**Dependence of the volume per atom of Zn2TeSe (R3m) on strain along [0001] under uniaxial stress**

At what strain along [0001] under uniaxial stress does the volume per atom of Zn2TeSe (R3m) come to 25.736 Å³, within 0.020 Å³? Calculations with r2SCAN in VASP 6.6.1 answer this. Results are available solely for 0, +1, +2 and +3 %.

A first calculation at 0 % yields 25.616 Å³. It is known that stretching a crystal usually gives it more volume. As the value obtained so far is too low, +2 % is chosen next and yields 25.861 Å³. By a straight line through the two latest runs, the target lies at about +1.0 %, so +1 % is next, giving 25.733 Å³. As this lies within the tolerance, no further runs are needed. The search took three runs.

The following table lists all runs in chronological order.

<table>
<tr><th>strain (%)</th><th>volume per atom (Å³)</th></tr>
<tr><td>0</td><td>25.616</td></tr>
<tr><td>2</td><td>25.861</td></tr>
<tr><td>1</td><td>25.733</td></tr>
</table>